Which of 16 crystals of space group Fm-3m has a Young's modulus of 300.80 GPa, within 10.00 GPa? We calculate the Young's modulus one candidate at a time with PET-OMAD-S in UPET 0.3.1.

Earlier calculations supply the mean nearest-neighbour distance for all candidates. We list them in the table below.

```json
[
  {"candidate": "LiPd7", "mean nearest-neighbour distance (Å)": 2.72},
  {"candidate": "LiPt7", "mean nearest-neighbour distance (Å)": 2.74},
  {"candidate": "WMoO6", "mean nearest-neighbour distance (Å)": 1.90},
  {"candidate": "K2TaSbO6", "mean nearest-neighbour distance (Å)": 2.15},
  {"candidate": "BaSr3", "mean nearest-neighbour distance (Å)": 4.10},
  {"candidate": "NaSbF6", "mean nearest-neighbour distance (Å)": 1.96},
  {"candidate": "V3Mo", "mean nearest-neighbour distance (Å)": 2.60},
  {"candidate": "BaSrPb6", "mean nearest-neighbour distance (Å)": 3.53},
  {"candidate": "Cr3W", "mean nearest-neighbour distance (Å)": 2.52},
  {"candidate": "Cu6AuPd", "mean nearest-neighbour distance (Å)": 2.60},
  {"candidate": "Sr2RuH6", "mean nearest-neighbour distance (Å)": 1.92},
  {"candidate": "K2NaInF6", "mean nearest-neighbour distance (Å)": 2.28},
  {"candidate": "KNa3", "mean nearest-neighbour distance (Å)": 3.84},
  {"candidate": "Ba2ZnWO6", "mean nearest-neighbour distance (Å)": 2.14},
  {"candidate": "ZrHf6InN8", "mean nearest-neighbour distance (Å)": 2.26},
  {"candidate": "Rb2SnI6", "mean nearest-neighbour distance (Å)": 3.13}
]
```

We let earlier results guide the choice: for crystals of space group Fm-3m, the Young's modulus is mostly lower where the mean nearest-neighbour distance is larger.

The first candidate is Cu6AuPd, and its Young's modulus comes out as 149.69 GPa. The value lies below the target, so the next candidate has a smaller mean nearest-neighbour distance: WMoO6 at 1.90 Å, giving 302.99 GPa. That matches the target 300.80 GPa within the tolerance, and the search stops at this crystal after two runs.